# On the work function of films with (100) faces that contain silicon and the search for a target value

We search 13 films with (100) faces that contain silicon for a work function of 4.9 eV, allowing a tolerance of 0.1 eV. Each candidate is treated individually with Quantum ESPRESSO at the PBE level.

The following table gives the mean nearest-neighbour distance of the candidates, taken from previous calculations.

```
candidate         crystal structure                    film  mean nearest-neighbour distance (Å)
Pd2Pt6Si3Ge(100)                  –  8 Å, Pd at the surface                                 2.43
Pt2SiGe(100)                   Pmma                   9.9 Å                                 2.47
LaIrSi3(100)                   I4mm                   6.4 Å                                 2.53
NiSi(100)                      Pnma                   5.2 Å                                 2.29
CoRuSi2(100)                   P2_1                   4.6 Å                                 2.33
Zr2Si3Ge(100)                    C2                   9.0 Å                                 2.62
BaSi(100)                      Cmcm                   7.6 Å                                 2.92
ZrTaWSi2Ge(100)                   –  8 Å, Zr at the surface                                 2.67
HfCoNiSi2(100)                I-4m2                   3.7 Å                                 2.26
TiPtSiGe(100)                Pmn2_1                   5.4 Å                                 2.52
TiPtSi2(100)                 Pmn2_1                   6.1 Å                                 2.51
LaIr2Si2(100)                I4/mmm                   6.2 Å                                 2.53
FeCoSi2(100)                   P2_1                   4.4 Å                                 2.29
```

Among films with (100) faces that contain silicon, previous calculations indicate that a larger mean nearest-neighbour distance generally accompanies a smaller work function, and the selection is made accordingly.

For the first candidate, CoRuSi2(100), the calculation yields 4.6 eV. This result is too low, so a crystal with a smaller mean nearest-neighbour distance is chosen next: NiSi(100), with a mean nearest-neighbour distance of 2.29 Å. It gives 4.9 eV. Its result meets the target of 4.9 eV, so this is the crystal that was looked for.